**Setting the biaxial strain in the (10-10) plane to get the target mean nearest-neighbour distance for GaBAs2 (R3m)**

The question was what biaxial strain in the (10-10) plane brings the mean nearest-neighbour distance of GaBAs2 (R3m) to 2.191 Å, give or take 0.001 Å. I searched for the answer with PBEsol in GPAW. I can't choose the setting freely. The runs can be done at -1, 0, +1 and +2 % and at no other values.

My first run, at +1 %, gave 2.184 Å. The value so far was too low. Since stretching a crystal usually moves its atoms apart, I knew which side to go to, and the next run at +2 % gave 2.191 Å. This is close enough to 2.191 Å, and the search ended with that run.